Goal: a volume per atom of 30.79 Å³ for GeSn2Te3 (P-3m1), within 0.02 Å³, by adjusting the strain along [1-100] under uniaxial stress. Calculations: PBE, GPAW 26.7.0. Runs are possible at 0, +0.8, +1.6 and +2.4 % and at no other settings.

The first run, at 0 %, gives 30.68 Å³. The result so far is too low. Since stretching a crystal usually gives it more volume, I moved to +1.6 %, which gives 30.91 Å³.

The linear estimate from the last two points is about +0.77 %. I ran the closest available setting, +0.8 %, and got 30.80 Å³. The target of 30.79 Å³ is met within the tolerance, and the search stops.